# Dependence of the mean nearest-neighbour distance of Ba2ZrTiO6 (Fm-3m) on the biaxial strain in the (001) plane and search for a target value

The question addressed here is which biaxial strain in the (001) plane yields a mean nearest-neighbour distance of 2.189 Å for Ba2ZrTiO6 (Fm-3m), within 0.001 Å. It is answered by PBEsol calculations in SIESTA. Only the settings 0, +1.5, +3 and +4.5 % could be sampled in the runs.

The initial run is performed at +1.5 % and gives 2.180 Å. It is known that stretching a crystal usually moves its atoms apart. With the value so far too low, +4.5 % was therefore calculated next, giving 2.200 Å.

Assuming a linear dependence between the last two points, the target would be reached at about +2.8 %. At +3 %, the nearest setting available, 2.189 Å is obtained. This is within the tolerance of the target, 2.189 Å, and the search was ended after three runs.